The search looks among 8 crystals of space group Cm that contain phosphorus for one with a density of 3.7 g/cm³ ± 0.1 g/cm³. Candidates are calculated one by one with PBE in VASP.

Known values of mean atomic mass for all candidates:

```
candidate      mean atomic mass (u)
GaIn3P4                        67.3
Al3AsP2                        36.3
Al5GaAs4P2                     47.2
GaIn5Sb2As3P                   95.3
Al2Ga4Sb2AsP3                  62.0
Ga7InAs3P5                     61.4
Ga8SbP7                        56.0
AlGa5Sb5P                      84.6
```

Earlier results for crystals of space group Cm that contain phosphorus show that those with a higher mean atomic mass mostly have a higher density. This guides the choice of candidates.

1. We start with Al2Ga4Sb2AsP3: 4.3 g/cm³.
2. That is too high, so a crystal with a lower mean atomic mass comes next: Al5GaAs4P2, with a mean atomic mass of 47.2 u. It gives 3.5 g/cm³.
3. A linear estimate from the last two results points to a mean atomic mass near 50.9 u. The closest remaining candidate is Ga8SbP7, at 56.0 u, with 4.3 g/cm³.

Based on the results so far and the search rule, the wanted crystal should have a mean atomic mass between 47.2 u and 56.0 u. None of the untried candidates lies in this range. The closest result was that of Al5GaAs4P2, at 3.5 g/cm³.